The question was what share of Cl replaced by Br brings the mean nearest-neighbour distance of KCl (rock salt) to 3.304 Å, give or take 0.008 Å. I searched for the answer with PET-MAD-S 1.6 in UPET 0.3.1. Runs are possible only at 0, 25, 50, 75 and 100 %.

At 0 %, the first result was 3.144 Å.

The value from my first run was too low, and that run had used the last setting available in that direction. That left one side only, so I tried 50 % and got 3.229 Å.

From a linear estimate based on the last two results, the target should lie near 94 %. I ran the closest available setting, 100 %, and got 3.306 Å.

This is close enough to 3.304 Å, and the search ended with that run.